### Which of the crystals that contain cadmium has the wanted longitudinal speed of sound

There are 15 crystals that contain cadmium to choose from. The aim is a longitudinal speed of sound of 3.12 km/s, within 0.10 km/s. Candidates are calculated one after the other with SevenNet-0 in SevenNet. We already have the volume per atom of each candidate from earlier calculations. The values are as follows.

```
candidate,structure,volume per atom (Å³)
Mg3CdN,Pm-3m,17.19
Cd2TeSe,P3m1,33.14
CdSnS3,R32,22.89
CdSn2Te2Se,P3m1,29.50
Mg2ZnCd3O6,Cm,14.49
Ba3V2CdO9,P-3m1,13.99
HfCdN2,P3m1,13.81
MgZn3Cd2O6,P31m,13.82
CdSnO3,R32,13.52
LiMg2Cd3O8,R3m,13.16
Cd3PbSe4,R3m,32.08
Mg2Zn3CdO6,Cm,13.05
MgZn6CdO8,Pm,12.91
CdO,rock salt,13.68
Mg3CdO4,Cm,13.38
```

We use a rule from earlier results for crystals that contain cadmium. In these crystals, the longitudinal speed of sound mostly falls as the volume per atom rises. So a larger volume per atom points to a lower longitudinal speed of sound.

The first candidate is Mg3CdN. Its longitudinal speed of sound comes out at 4.91 km/s. Since the result is too high, the next candidate has a larger volume per atom. It is CdSn2Te2Se, whose volume per atom is 29.50 Å³. The calculation gives 3.11 km/s. The value meets the target of 3.12 km/s. The search ends with this crystal.